**Adjustment of shear strain between [1-100] and [11-20] to set the minimum direct gap of ZnS (wurtzite)**

Calculations with PBEsol+D3(BJ) in GPAW were used to find the shear strain between [1-100] and [11-20] giving ZnS (wurtzite) a minimum direct gap of 1.93 eV, within 0.01 eV. The crystal structures had been relaxed with HSE06 beforehand. The set of settings was fixed in advance at 0, +1.2, +2.4 and +3.6 %, so runs could be made at these values only.

The run at 0 % came first and gave 1.98 eV. After the first run at an extreme setting gave a value that was too high, the search was limited to settings on one side. The result for +1.2 % was 1.96 eV.

Still short of the target after a step in the right direction, the search continued to +3.6 %. It gave 1.90 eV. The last two runs, joined by a straight line, met the target near +2.4 %. The next run used +2.4 %, as near as was available, and gave 1.93 eV. This was close enough to 1.93 eV, and the search was closed after four runs.